Goal: among 12 crystals of two elements, find one with a maximum zone-centre phonon frequency without LO shift of 113.06 cm⁻¹ within 10.00 cm⁻¹. The maximum zone-centre phonon frequency without LO shift is computed with MACE-MPA-0 in MACE 0.3.16 for one candidate after another. The mean atomic mass is already known for every candidate and is listed below.

| candidate | mean atomic mass (u) |
|---|---|
| CoTe (NiAs type) | 93.27 |
| Mg3Sn (Cu3Au type) | 47.91 |
| NbRh3 (Cu3Au type) | 100.41 |
| Co3Pd (Pmmm) | 70.80 |
| GePb9 (R3m) | 193.74 |
| NiW3 (Fm-3m) | 152.55 |
| WP (I4_1md) | 107.41 |
| Ag3Sn (Cu3Au type) | 110.58 |
| Ge5C3 (P-43m) | 49.90 |
| Ti3Ag (Cu3Au type) | 62.87 |
| AgMo (R-3m) | 101.91 |
| MgS (P6_3mc) | 28.18 |

Earlier results for crystals of two elements show that those with a higher mean atomic mass mostly have a lower maximum zone-centre phonon frequency without LO shift. This relation guides the choice among the candidates.

Starting with Co3Pd, I obtain a maximum zone-centre phonon frequency without LO shift of 218.09 cm⁻¹. The value lies above the target, which points to a higher mean atomic mass. The next candidate is Ag3Sn, with 110.58 u, and it yields 118.44 cm⁻¹. This is the crystal I was looking for, so the search ends here.